The question addressed here is which of 11 crystals that contain silicon reaches a minimum direct gap of 3.5 eV, with a tolerance of 0.2 eV. It is answered by calculating the minimum direct gap with PBEsol in the unnamed plane-wave code, candidate by candidate. The following table lists the formation energy of the candidates, taken from previous calculations.

```
candidate   structure  formation energy (eV/atom)
SiSnPb2P4         I-4                       0.066
Si4GePbN8          Pm                      -0.556
Li2ZnSiS4      Pmn2_1                      -1.036
Al2SiGeO7          Cm                      -2.599
TiSiO4          F-43m                      -2.932
SiGe2SnO8        P3m1                      -1.764
TiCd2SiO6       Fm-3m                      -2.086
Tl2HgSiTe4      I-42m                      -0.179
ZnSiO3           Ibam                      -2.278
CdCu2SiTe4      I-42m                      -0.133
Y2Si2O7          C2/m                      -3.306
```

Earlier results for crystals that contain silicon show that those with a higher formation energy mostly have a smaller minimum direct gap. This trend guides the choice of the next candidate.

The first candidate is Y2Si2O7, whose minimum direct gap comes out as 4.8 eV.

That is too high, so the next candidate has a higher formation energy: ZnSiO3, at -2.278 eV/atom. It gives 3.6 eV.

This lies within the tolerance around the target of 3.5 eV, so this crystal is the one sought. The search required two runs.